Screening of crystals of space group R3m for maximum zone-centre phonon frequency without LO shift

Which of 8 crystals of space group R3m has a maximum zone-centre phonon frequency without LO shift of 180.4 cm⁻¹, within 10.0 cm⁻¹? The maximum zone-centre phonon frequency without LO shift is calculated for one candidate at a time with PET-OMAD-S in UPET.

The bulk modulus of each candidate, known from earlier calculations, is listed below.

| candidate | bulk modulus (GPa) |
|---|---|
| AlBAsN | 146.85 |
| Nb3VC2N2 | 287.61 |
| Be3CdSe3S | 72.24 |
| GaInAsN | 73.53 |
| Ge3Sn2Te2Se3 | 39.72 |
| Mg5SeS4 | 53.65 |
| BeHg3SeS3 | 58.54 |
| B2SbAs | 113.28 |

For crystals of space group R3m, earlier results indicate that the maximum zone-centre phonon frequency without LO shift mostly rises with the bulk modulus: a higher bulk modulus usually means a higher maximum zone-centre phonon frequency without LO shift. This informs the selection.

Calculation begins with GaInAsN, whose maximum zone-centre phonon frequency without LO shift is 476.7 cm⁻¹. The value is too high. Ge3Sn2Te2Se3 is calculated next, because its bulk modulus of 39.72 GPa is lower. The result is 177.7 cm⁻¹. It is thus the crystal sought, found after two runs.